We want to know at which shear strain between [001] and [110] the band gap of MgTe (zinc blende) reaches 2.19 eV, within 0.01 eV. We answer this with PBEsol calculations in the unnamed code. Runs are available at 0, +2.25, +4.5 and +6.75 % and at no other settings.

Starting at 0 %, we get a result of 2.35 eV.
With the first run at a limit of the range and its value too high, the remaining choices all lie on one side. The run at +2.25 % yields 2.27 eV.
From the last two results, a linear estimate places the target at roughly +4.5 %. The run at +4.5 %, the nearest available setting, yields 2.19 eV.
With this result inside the tolerance, we stop after three runs.